Sought: the pressure that gives SiO2 (Pa-3) a maximum zone-centre phonon frequency without LO shift of 817 cm⁻¹, within 1 cm⁻¹. All runs were made with PBEsol in CP2K 2026.2. No settings other than 0, 1.5, 3 and 6 GPa were considered in the calculations.

A first run is made at 6 GPa. It gives 830 cm⁻¹. The extreme setting used first gave too high a value. Consequently, only the settings on one side were left to be tried, and the run with 3 GPa followed, yielding 821 cm⁻¹. By a linear estimate from the last two runs, the target lies at about 1.7 GPa. The run is made at the nearest available setting, 1.5 GPa, and gives 817 cm⁻¹. The target 817 cm⁻¹ is thereby reached within the tolerance, and no further runs were made.